# Search among point defects in crystals that contain bromine for a target defect formation energy

This section records a search among 9 point defects in crystals that contain bromine for one with a defect formation energy of 4.1 eV, within 0.2 eV. Each candidate was calculated in turn with PBEsol in the unnamed plane-wave code.

Values of the maximum shift of a host atom from earlier calculations are available for all candidates. They are listed here.

```
candidate      crystal structure                                             defect  max. shift of a host atom (Å)
CuAgBr2                    P-4m2                       Ag vacancy, cell of 31 atoms                          0.155
CdSbS2Br                    C2/m                       Sb vacancy, cell of 29 atoms                          0.773
CsVBr3                  P6_3/mmc                       Cs vacancy, cell of 29 atoms                          0.053
CsKAg4IBrCl4                  Pm                   H interstitial, cell of 25 atoms                          1.900
Zr4BrN4Cl3                     –  Cl vacancy (site 1 of 2), sheet, cell of 35 atoms                          0.084
Cs2InAgBr3Cl3               Fmm2         Cl vacancy (4-fold site), cell of 29 atoms                          0.215
K4Br3Cl                    Im-3m                       Br vacancy, cell of 31 atoms                          0.035
CrCoS2Br2                      –                Co vacancy, sheet, cell of 35 atoms                          0.344
CsGeBr3                      R3m                  Br interstitial, cell of 36 atoms                          1.598
```

I relied on a trend seen in earlier results for point defects in crystals that contain bromine: where the maximum shift of a host atom is larger, the defect formation energy mostly falls. I started with the Cs vacancy in CsVBr3, which gives 1.9 eV. The result lies below the target, so the next candidate was the Br vacancy in K4Br3Cl, with a smaller maximum shift of a host atom of 0.035 Å. Its result is 4.2 eV. So this is the crystal that the search was meant to find, reached after two runs.